Among 9 films that contain cadmium, which one has an electron affinity of 3.75 eV, within 0.03 eV? To answer this, we calculate the electron affinity with revPBE in GPAW, one candidate after another. The crystal structures had been relaxed beforehand with PBE. Each candidate's band gap is available from earlier calculations. These values appear in the table that follows.

| candidate | crystal structure | film | band gap (eV) |
|---|---|---|---|
| Zn3CdSe2S2(11-20) | P3m1 | 6.0 Å | 2.18 |
| ZnCdSeS(11-20) | P3m1 | 6.2 Å | 2.11 |
| ZnCdTe2(11-20) | R3m | 9.0 Å | 1.65 |
| Cd2SeS(11-20) | R-3m | 7.9 Å | 0.33 |
| MgCd2Se3(10-10) | P6_3mc | 11.3 Å | 1.54 |
| CdS(10-10) | wurtzite | 7.3 Å | 1.73 |
| CdTe(110) | zinc blende | 4.7 Å | 2.23 |
| Zn6Cd2TeS7(11-20) | – | 8 Å, Te at the surface | 2.32 |
| ZnCdHgS3(11-20) | P3m1 | 8.2 Å | 1.51 |

The choice is guided by a trend. For films that contain cadmium, those with a larger band gap mostly show a smaller electron affinity. The first candidate is MgCd2Se3(10-10). Its electron affinity comes out as 4.24 eV. Too high. We move to a larger band gap and select ZnCdSeS(11-20), with 2.11 eV. There the value is 3.79 eV. Drawing a straight line through the last two points, we expect the target at a band gap of roughly 2.16 eV. We take Zn3CdSe2S2(11-20) (2.18 eV), the nearest remaining. The result is 3.66 eV. This search closes without a result after three runs. Its guiding rule and the values found so far point to a band gap above 2.11 eV and below 2.18 eV. No candidate left untried lies in that window. The best approach was 3.79 eV, for ZnCdSeS(11-20).